Goal for GeSn (zinc blende): find the thickness of a hydrogen-capped film with (110) faces at which its band gap reaches 0.502 eV, within 0.050 eV. We calculate this with rev-vdW-DF2 in VASP 6.6.1. The structures used here were relaxed with PBE first. The available settings are limited to 4.4, 6.6, 8.8 and 11 Å, and the answer must be sought among these.

Run 1 at 11 Å gives 0.241 eV. Since the first run already used an extreme setting and its value was too low, the search can only move one way. 6.6 Å is next and gives 0.757 eV. The results at 6.6 Å and 11 Å fall on either side of the target, so we picked 8.8 Å in between: 0.487 eV. That is within the tolerance, so the search stops here after three runs.